**Looking through crystals of space group R-3c that contain oxygen for a crystal with a given band gap**

Using GPAW with PW91, we go through 11 crystals of space group R-3c that contain oxygen, one at a time, to find a band gap of 5.1 eV within 0.2 eV. We took structures that had already been relaxed with PBE.

Below, each candidate is listed with its mean atomic mass, which we already know.

| candidate | mean atomic mass (u) |
|---|---|
| NaNO3 | 17.0 |
| Y2O3 | 45.2 |
| Ga2O3 | 37.5 |
| MgCO3 | 16.9 |
| GaBO3 | 25.7 |
| In2O3 | 55.5 |
| Ti2O3 | 28.7 |
| CdCO3 | 34.5 |
| ZnCO3 | 25.1 |
| LiNbO3 | 29.6 |
| CaCO3 | 20.0 |

Among crystals of space group R-3c that contain oxygen, a higher mean atomic mass has mostly gone with a smaller band gap in earlier results, which helps us decide what to try. For In2O3, the first candidate, we obtain 0.9 eV. With the result below the target, the next choice is ZnCO3, which has a lower mean atomic mass of 25.1 u. Its result is 3.6 eV. Since the result is below the target, we pick a crystal with a lower mean atomic mass, namely MgCO3 (16.9 u). It gives 5.0 eV. That lies close enough to 5.1 eV, so this is the crystal the search was meant to find.